Selecting one of the crystals that contain oxygen by its maximum lasting d-shell moment

Among 13 crystals that contain oxygen, we look for a maximum lasting d-shell moment of 1.8 μB. A deviation of up to 0.1 μB is accepted. Candidates are calculated one by one with PBEsol+DMFT, using w2dynamics. The crystal structures were relaxed beforehand with PBEsol. The DMFT results are for the paramagnetic state at 600 K. Earlier calculations give the maximum instantaneous d-shell moment of each candidate:

```
candidate          structure  max. instantaneous moment of a d shell (μB)
Y2CuO4                I4/mmm                                        0.795
NiWO4                   P2/c                                        1.871
CoNi4Cu3O8              R-3m                                        1.762
Gd2CuO4               I4/mmm                                        0.787
ZnCu3O4                Pm-3m                                        0.963
LaCuO3      cubic perovskite                                        0.941
Ba2FePbO6              Fm-3m                                        3.687
LiCuIr2O6                 R3                                        1.006
LaTiAl2O6              P-3m1                                        1.309
La2CuO4               I4/mmm                                        0.741
Mg2NbO3                P-3m1                                        1.534
La2MnCdO6                R-3                                        3.163
SrCuO2                P4/mmm                                        0.752
```

Earlier results for crystals that contain oxygen give a useful rule. A larger maximum instantaneous d-shell moment mostly comes with a larger maximum lasting d-shell moment. So the maximum instantaneous d-shell moment guides the choice.

We start with LiCuIr2O6. The result is 0.9 μB. Since the result is too low, we choose a crystal with a larger maximum instantaneous d-shell moment. This is CoNi4Cu3O8, at 1.762 μB. Its result is 1.6 μB. From a straight line through the two most recent points, a maximum instantaneous d-shell moment of about 1.978 μB is expected to meet the target. Among those left, NiWO4 (1.871 μB) is nearest, and its result is 1.8 μB. So this is the crystal we were looking for.